The aim is the biaxial strain in the (001) plane at which the volume per atom of B2PN (P-4m2) comes to 9.012 Å³, within 0.020 Å³. The runs use PET-OMat-S in UPET. No setting other than 0, +0.8, +1.6 and +2.4 % can be run.

A first calculation at 0 % returns 8.775 Å³.

It is known that stretching a crystal usually gives it more volume. The value so far is too low, so the search continues with +0.8 %, which yields 8.884 Å³.

The linear estimate from the last two runs is about +1.74 %. The closest setting available is +1.6 %, which gives 9.001 Å³.

The target is reached at +1.6 % with 9.001 Å³, after three runs in total.